This search looks for the biaxial strain in the (001) plane that gives ScZrGa2 (Pmmm) a volume per atom of 18.428 Å³, to within 0.030 Å³. Each run is a PBEsol calculation in VASP 6.6.1. The possible settings are -2, -1, 0, +1 and +2 %. Values between them were not calculated.

A first calculation at 0 % yields 18.086 Å³. The last result was too low. In general, stretching a crystal usually gives it more volume. This led to +2 % as the next setting, with a result of 18.416 Å³. The result lies within the tolerance. No further runs were needed.